**Tuning the distance to the site's neighbours of ZnTe (P6_422) by adjusting the share of Zn replaced by Hg**

Our target is a distance to the site's neighbours of 2.6579 Å for ZnTe (P6_422), within 0.0100 Å, and the setting to vary is the share of Zn replaced by Hg. Each run is a PBEsol calculation in the unnamed plane-wave code. Any answer has to come from a short list, since runs are available at 0, 3.7, 8.33 and 16.67 % and nowhere in between.

We begin at 16.67 %, which yields 2.9311 Å. The search began at an extreme setting, and the result came out too high. That leaves settings on one side only. Trying 8.33 % next gives 2.8120 Å. The change was in the right direction, though too small. Pushing on to 0 % gives 2.6625 Å. That is within the tolerance, so the search stops here.